We search for the biaxial strain in the (001) plane that brings the density of SiGeSnAs4 (P2) to 4.96 g/cm³, allowing 0.01 g/cm³, using PBE in the unnamed code. The setting can take the values -1.5, -1, -0.5 and 0 %, and runs at intermediate settings are not possible.

At -1 %, the first result is 4.98 g/cm³. So far the result is too high. It is known that stretching a crystal usually lowers its density. This points to 0 % as the next setting, which yields 4.93 g/cm³.

A straight line through the last two runs reaches the target at about -0.60 %. The nearest available setting is -0.5 %, which gives 4.96 g/cm³. This is within the tolerance, so the search stops here.